The question is at which biaxial strain in the (0001) plane the minimum direct gap of CaZn2P2 (P-3m1) reaches 2.08 eV, within 0.04 eV. We answer it with PBEsol0 calculations in PySCF 2.15.1. Structural relaxation was done beforehand, with PBEsol. Each run must use one of the settings -2, -1, 0, +1 and +2 %. Other settings are not available.

The first run, at 0 %, gives 2.39 eV.

Too high. To learn the direction, we make a second run at -1 %, which yields 2.56 eV.

From a linear estimate through the two most recent runs, the target should lie at about +1.8 %. The next run is at +2 %, the nearest available setting, and gives 2.00 eV.

The target lies between the results at 0 % and +2 %, so we try +1 %, which lies between them. It gives 2.22 eV.

Since +1 % and +2 % are adjacent settings and their results lie on opposite sides of the target of 2.08 eV, the search cannot go further. Neither is close enough. Of the two, +2 % comes nearer, giving 2.00 eV. Drawing a straight line between the two results, the target would lie at about +1.6 %.